## Dependence of the volume per atom of Co4Si3Ge (R3) on biaxial strain in the (0001) plane

At which biaxial strain in the (0001) plane does the volume per atom of Co4Si3Ge (R3) come to 11.848 Å³, within 0.020 Å³? We answer this with GFN1-xTB calculations in tblite. Calculations are available only at 0, +1, +2 and +3 %.

The first run, at +2 %, gives 11.801 Å³. The value so far is too low. Since stretching a crystal usually gives it more volume, the next run used +3 %, which gave 11.907 Å³. The search ends unsuccessfully: +2 % and +3 % are neighbours whose results enclose 11.848 Å³, yet both miss the tolerance. Interpolating linearly gives about +2.4 %. Of the two, +2 % is closer, at 11.801 Å³.